Among 16 films with (010) faces, a crystal with a band gap of 0.706 eV, within 0.100 eV, is sought. Each band gap comes from an r2SCAN+D3(BJ) calculation in the unnamed plane-wave code, done one candidate after another. From earlier calculations, the mean nearest-neighbour distance is known for every candidate:

```
candidate        crystal structure                    film  mean nearest-neighbour distance (Å)
ZnP2(010)                   Pna2_1                   5.1 Å                                 2.21
Si6As2N4O3(010)                  –  8 Å, As at the surface                                 1.71
MgZnO2(010)                   C2/m                   7.5 Å                                 2.03
YGaIn2N4(010)                   Cm                   3.6 Å                                 1.95
Zn2SiO4(010)                  Pbam                   4.7 Å                                 1.81
SrAgBiSe3(010)              P2_1/m                   4.2 Å                                 2.69
Al2GaAsP2(010)                Imm2                   5.9 Å                                 2.36
Nb2As3P(010)                    Cm                   6.7 Å                                 2.50
Ba3MoO6(010)                  C2/m                   6.0 Å                                 2.11
ScTaO4(010)                   P2/c                  17.0 Å                                 1.93
NbAlO4(010)                   Pbcn                  11.3 Å                                 1.83
Nb2O5(010)                    Pmmn                  19.3 Å                                 1.86
LaSbO4(010)                   Pbcn                  12.9 Å                                 2.02
TiSi2(010)                    Fddd                  10.2 Å                                 2.49
Lu3InN4(010)                  C2/m                   5.0 Å                                 2.17
ZrTiSi2(010)                Pmn2_1                  20.1 Å                                 2.51
```

Guiding the choice here is a trend from earlier results for films with (010) faces, in which a larger mean nearest-neighbour distance mostly comes with a smaller band gap.

Starting with TiSi2(010), the band gap comes out as 0.000 eV. Too low. Next comes Al2GaAsP2(010), whose mean nearest-neighbour distance is smaller at 2.36 Å, and it gives 0.651 eV. That value lies within the tolerance, and the search among crystals ends here after two runs.